The question for LiInCd2Se4 (I-42m) is at which biaxial strain in the (001) plane its density reaches 4.882 g/cm³, within 0.010 g/cm³. We answer it with PET-OMat-S calculations in UPET. We can run the calculations at -3, -1.5, 0, +1.5 and +3 % and at no other settings.

Starting point: 0 %, which gives 4.829 g/cm³. So far the result is too low. We know that stretching a crystal usually lowers its density, so that points to -1.5 % as the next setting. It gives 4.887 g/cm³. Close enough to the target of 4.882 g/cm³, so we are done after two runs.